**Finding a crystal with a given volume per atom among crystals that contain sulfur**

We look for a crystal among 14 crystals that contain sulfur whose volume per atom is 27.396 Å³, to within 0.300 Å³. Candidates are calculated one by one with PBEsol+U in VASP 6.6.1.

Before the search, we already know the mean atomic mass of each candidate, as listed below.

| candidate | structure | mean atomic mass (u) |
|---|---|---|
| MnS | R-3m | 43 |
| Hg2SeS | P3m1 | 128 |
| Mg4CdSe4S | Imm2 | 56 |
| Zn5CdS6 | P3m1 | 53 |
| ZnAg2SiSe2S2 | C2 | 66 |
| AlAuS2 | I-42d | 72 |
| ZnCdSeS | R3m | 72 |
| HfZnCu2S4 | I-42m | 62 |
| Cd3HgSe2S2 | P3m1 | 95 |
| Mg2SeS | P3m1 | 40 |
| CdS | wurtzite | 72 |
| CaSO4 | F-43m | 23 |
| Al2CuAuS4 | I-4 | 55 |
| Pb2SeS | P3m1 | 131 |

The choice is guided by what earlier results show for crystals that contain sulfur: where the mean atomic mass is higher, the volume per atom is mostly larger as well. The first candidate is CdS, whose volume per atom comes out at 24.866 Å³. The value lies below the target. The next candidate, Cd3HgSe2S2, has a higher mean atomic mass of 95 u and yields 26.717 Å³. Too low. Moving to a higher mean atomic mass, the search takes Hg2SeS, at 128 u, which returns 27.250 Å³. This crystal is the one the search was for. It took three runs to find it.